I ask which of 9 crystals that contain carbon has a band gap of 0.9 eV, within 0.2 eV, and calculate the band gap for one candidate at a time with PBEsol+D3(BJ) in VASP. The structures used here had been relaxed beforehand with HSE06+D3, not with the method of the calculations themselves.

The mean atomic mass of each candidate is already known and is listed below.

```
candidate,structure,mean atomic mass (u)
CO2,Pnma,15
TeH4CN2,Pnma,21
H2C5S2N2,P2_1/c,14
H4CSN2,Pmc2_1,10
H2C9S2I2N2,P-1,27
Se2C,Pnma,57
H4SeCN2,Pmc2_1,15
CF4,C2/c,18
Te2C,Pnma,89
```

In earlier results for crystals that contain carbon, crystals with a higher mean atomic mass mostly had a smaller band gap. I rely on this when picking the next candidate.

For H4SeCN2, the first candidate, the result is 2.9 eV. The value exceeds the target. Next comes H2C9S2I2N2, with a higher mean atomic mass of 27 u, and it gives 1.4 eV. Since the result lies above the target, I choose a candidate with a higher mean atomic mass. It is Se2C (57 u), and the result is 2.4 eV. This goes against the rule: Se2C lies further from the target than before. So mean atomic mass alone does not settle the matter, and I continue. To bring the value down I take Te2C, whose mean atomic mass of 89 u is higher. It yields 1.0 eV. This crystal meets the target of 0.9 eV, so the search ends here.